# Worked example: choosing among films that contain phosphorus by electron affinity

In this exercise we search among 15 films that contain phosphorus for one whose electron affinity is 4.695 eV within 0.070 eV. Each candidate is calculated in turn with PBE in Quantum ESPRESSO. Earlier calculations give the band gap of each candidate, as listed in the table below.

| candidate | crystal structure | film | band gap (eV) |
|---|---|---|---|
| Al4AsP3(11-20) | R3m | 7.9 Å | 1.325 |
| Ga2In3As4P(11-20) | R3m | 6.3 Å | 0.527 |
| InBP2(11-20) | P3m1 | 7.3 Å | 0.598 |
| Ga5As2P3(100) | I-4m2 | 5.9 Å | 0.362 |
| Al3Ga2As3P2(100) | Imm2 | 6.0 Å | 0.407 |
| Ga4As3P(11-20) | R3m | 6.0 Å | 0.385 |
| Li3PSe2S2(110) | Fmm2 | 5.8 Å | 2.270 |
| Al2Ga3AsP4(11-20) | R3m | 5.9 Å | 0.510 |
| AlGa2B2P5(11-20) | R3m | 3.6 Å | 1.380 |
| B2SbP(110) | – | 8 Å, P at the surface | 0.164 |
| Ga2SbP(11-20) | P3m1 | 6.2 Å | 0.415 |
| Ga2In3AsP4(11-20) | R3m | 4.1 Å | 1.788 |
| GaBPN(11-20) | R3m | 9.6 Å | 0.937 |
| SrZnPF(100) | P4/nmm | 6.1 Å | 0.761 |
| AlIn4P5(100) | I-4 | 13.9 Å | 1.021 |

For films that contain phosphorus, earlier results indicate that band gap and electron affinity mostly run against each other. A larger band gap tends to mean a smaller value of electron affinity, and we let this steer the search.

The first candidate is SrZnPF(100), and its electron affinity comes out as 3.060 eV. This is too low, so we turn to a crystal with a smaller band gap: B2SbP(110), whose band gap is 0.164 eV. It gives 4.736 eV. The result meets the condition, so this is the crystal sought, found after two runs.